The aim is to find the biaxial strain in the (001) plane at which MnFe2Ni5 (C222) has a maximum atomic spin moment of 2.987 μB, to within 0.010 μB. The runs use PBEsol in VASP 6.6.1. We can only run the calculations at 0, +1, +2 and +3 %.

We start at 0 % and get 2.905 μB. The value from the first run, made at the extreme setting, is too low. With only one direction left, we take +2 % next. The result is 3.049 μB. The linear estimate from the last two runs puts the target near +1.1 %. We run at +1 %, the closest setting available, and get 2.980 μB. The result matches the target within the tolerance, so we stop here.